Task: find which of 14 crystals of space group P2/m that contain sulfur has a formation energy of −0.392 eV/atom, within 0.050 eV/atom. Formation energy is calculated one candidate at a time with PET-OMat-S+D3(BJ) in UPET.

The table gives the known mean atomic mass of every candidate.

\begin{tabular}{lr}
\hline
candidate & mean atomic mass (u) \\
\hline
Sb4Se3S3 & 82 \\
Sn2TeSe2S & 93 \\
ZrHf3S8 & 74 \\
TiPtS4 & 62 \\
W2SeS3 & 90 \\
Hf3TiS8 & 70 \\
Bi2Se2S & 122 \\
Ca2Mg4Se3S3 & 43 \\
PtSnS4 & 74 \\
Mo2Se3S & 77 \\
ZrHf2TiS8 & 63 \\
BiSbSe2S & 104 \\
PtSnSe2S2 & 89 \\
ZrSn3S8 & 59 \\
\hline
\end{tabular}

Earlier results for crystals of space group P2/m that contain sulfur mostly pair a higher mean atomic mass with a higher formation energy. The next candidate is chosen on that basis.

Candidate one, Mo2Se3S, yields −0.765 eV/atom. The value is too low. W2SeS3, whose mean atomic mass is higher at 90 u, gives −0.853 eV/atom. The rule of thumb fails for W2SeS3: its result is further from the target. Factors besides mean atomic mass play a part. To raise the value, BiSbSe2S (mean atomic mass 104 u, so higher) is tried: −0.372 eV/atom. This is close enough to −0.392 eV/atom. The crystal sought has been found after three runs.